Strain along [001] under uniaxial stress needed to reach a target volume per atom for W4Te3Se5 (Cm)

Sought here is the strain along [001] under uniaxial stress that gives W4Te3Se5 (Cm) a volume per atom of 22.30 Å³ within 0.01 Å³. The values come from MACE-MPA-0+D3(BJ) in MACE. At settings other than -0.75, 0, +0.75 and +1.5 %, no runs can be done.

The search begins at +0.75 %, with a result of 22.38 Å³. The value so far is too high. Since stretching a crystal usually gives it more volume, the next run moves to −0.75 %, which gives 22.22 Å³. By a linear estimate, the target lies at about 0.00 %. Running at the nearest setting, 0 %, yields 22.30 Å³. The target of 22.30 Å³ is met within the tolerance, and the search is complete after three runs.